Among 11 crystals of three elements, we seek one whose minimum direct gap is 0.55 eV, to within 0.10 eV. Runs in GPAW 26.7.0 with LDA give the minimum direct gap candidate by candidate. The geometries are those relaxed beforehand with r2SCAN.

The mean atomic mass of each candidate, known beforehand, appears below.

```
candidate  structure  mean atomic mass (u)
K4CdAs2         R-3m                 59.81
MgZn3O4         P3m1                 35.56
AlBN2         Pca2_1                 16.45
WMoO6           P2_1                 46.97
YAl3O6            R3                 26.58
Al5Ga3As8         P1                 58.97
Sr2CaO3        P-3m1                 43.89
KSn2Cl5       I4/mcm                 56.72
NaMgSb        P4/nmm                 56.35
SrHfO3          Cmcm                 62.82
YTaO4           P2/c                 55.64
```

Earlier results for crystals of three elements show a trend: as the mean atomic mass grows, the minimum direct gap mostly falls. This trend steers the choice of the next candidate.

The candidate Sr2CaO3 goes first and gives 3.43 eV. The result exceeds the target. We move to a higher mean atomic mass and pick K4CdAs2 (59.81 u), which gives 0.60 eV. That is within the tolerance, so this crystal is the one sought. The search stops here.